### Finding the biaxial strain in the (0001) plane that gives Zr3Si3N8 (R3) its wanted mean nearest-neighbour distance

For Zr3Si3N8 (R3), we search for the biaxial strain in the (0001) plane that yields a mean nearest-neighbour distance of 1.796 Å within 0.001 Å, running r2SCAN calculations in VASP. We restrict the runs to -2.4, -1.2, 0, +1.2 and +2.4 %, and no intermediate settings are computed.

The first run, at +2.4 %, gives 1.810 Å. The value so far is too high. Since stretching a crystal usually moves its atoms apart, the search moves to +1.2 %, which gives 1.806 Å. We continue in the same direction to 0 %, since the last step did not go far enough. It gives 1.802 Å. The last step goes the right way but not far enough, so the next run moves further, to -1.2 %, and gives 1.799 Å. The linear estimate from the last two runs points to about -2.4 %. We run the nearest available setting, -2.4 %, and obtain 1.796 Å. This is within the tolerance of the target value, so the search ends.